Task: find, among 10 crystals of space group R-3, a crystal whose band gap is 1.7 eV (tolerance 0.2 eV). Method: PBEsol, program: GPAW 26.7.0, one candidate per run.

Previous calculations provide the mean nearest-neighbour distance of all candidates. They are collected in the following table.

```
candidate  mean nearest-neighbour distance (Å)
MgTiO3                                   1.904
TiSn3O8                                  2.015
TaAg2SbO6                                2.057
CaMgGe2O6                                1.950
Sr3WO6                                   2.092
InTlB2O6                                 1.547
CaMgC2O6                                 1.478
CaMgSi2O6                                1.862
PdSnF6                                   2.010
CaMo6S8                                  2.421
```

For crystals of space group R-3, earlier results indicate that the band gap is mostly smaller where the mean nearest-neighbour distance is larger. The choice of candidates follows this trend.

First candidate: TiSn3O8, with 2.0 eV. Too high, so a larger mean nearest-neighbour distance is chosen: TaAg2SbO6, at 2.057 Å. Result: 1.7 eV. This crystal meets the target 1.7 eV within the tolerance, so it is the one sought. The search ends after two runs.